Goal: a density of states near the Fermi level of 1.18 states/eV per atom, within 0.03 states/eV per atom, among 12 crystals that contain ruthenium. Method PBE, program Quantum ESPRESSO 7.5, one crystal per run. Relaxation was done separately, with PBEsol. Table of candidates with mean atomic mass, known in advance:

| candidate | mean atomic mass (u) |
|---|---|
| RuBiO3 (P4mm) | 71.6 |
| RuO2 (rutile) | 44.4 |
| Fe6Ru (C2/m) | 62.3 |
| TiRuSi4 (R-3m) | 43.5 |
| Sr2HfRuO6 (I4/m) | 55.1 |
| KLaRu2O6 (P4/mmm) | 47.6 |
| RuBiO3 (R3c) | 71.6 |
| La2AlRuO6 (I4/m) | 50.2 |
| CoRuWMo (Pmmm) | 109.9 |
| NbAl2Ru (I-4m2) | 62.0 |
| TaRu3 (Cu3Au type) | 121.0 |
| PdRu3 (Cu3Au type) | 102.4 |

Previous results for crystals that contain ruthenium: higher mean atomic mass, mostly higher density of states near the Fermi level. Used to order the candidates.

Run 1, RuO2: density of states near the Fermi level 0.56 states/eV per atom.

This is too low, so the next candidate has a higher mean atomic mass: PdRu3, with 102.4 u. It gives 1.17 states/eV per atom.

That meets the target of 1.18 states/eV per atom, so this crystal is the one looked for. Stopped after two runs.